Matching a target mean nearest-neighbour distance within a set of crystals that contain cadmium

This section searches 8 crystals that contain cadmium for a mean nearest-neighbour distance of 2.49 Å within 0.03 Å. Each candidate is calculated in turn with LDA in VASP 6.6.1.

The mean atomic mass of each candidate is already known and appears in the following table.

| candidate | mean atomic mass (u) |
|---|---|
| Zn8Cd2Te5Se4S (Pm) | 86.7 |
| Mg3Cd4HgTe8 (Pm) | 109.0 |
| CdHg2Te3 (C222) | 149.4 |
| CdS (P6_3mc) | 72.2 |
| Cd3SeS2 (P-3m1) | 80.1 |
| In2CdGeO6 (P-6m2) | 51.1 |
| Cd5SeS4 (I4/mmm) | 76.9 |
| CdH2O2 (Cm) | 29.3 |

For crystals that contain cadmium, earlier results link a higher mean atomic mass to a mostly larger mean nearest-neighbour distance, and the search relies on this link.

For the first candidate, Cd3SeS2, the calculation yields 2.70 Å. The value exceeds the target, so we move to CdS, whose mean atomic mass of 72.2 u is lower. It gives 2.50 Å. The value lies within the tolerance, so this is the crystal in question and no further candidates need checking.